Out of 10 crystals that contain aluminium, I wanted one whose phonon-limited resistivity at 300 K came to 6.34 μΩ cm within 0.20 μΩ cm. I ran PBEsol calculations in the unnamed code, one candidate after another.

The Drude plasma energy of each candidate was already known from earlier calculations:

| candidate | structure | Drude plasma energy (eV) |
|---|---|---|
| AlCuAgIr | P3m1 | 6.2 |
| Al3Ni2 | P-3m1 | 5.4 |
| AlGaIr2 | P4/mmm | 4.7 |
| Al3Ag | Pmmm | 9.4 |
| TiAl2Co | P4/mmm | 4.4 |
| Al2CuRu | P4/mmm | 5.6 |
| AlCo2Ge2 | P-3m1 | 4.1 |
| Al5Ag | P2/m | 8.9 |
| Al4Ag | I4/m | 9.5 |
| TaAl2Ru3 | P4/mmm | 4.9 |

I relied on a trend seen in earlier results for crystals that contain aluminium: a higher Drude plasma energy mostly came with a lower phonon-limited resistivity at 300 K. I started with Al3Ag, which gave 5.87 μΩ cm. That was too low, so I took a crystal with a lower Drude plasma energy next: Al5Ag, with a Drude plasma energy of 8.9 eV. It gave 6.38 μΩ cm. Since that was close enough to 6.34 μΩ cm, this crystal was the one sought.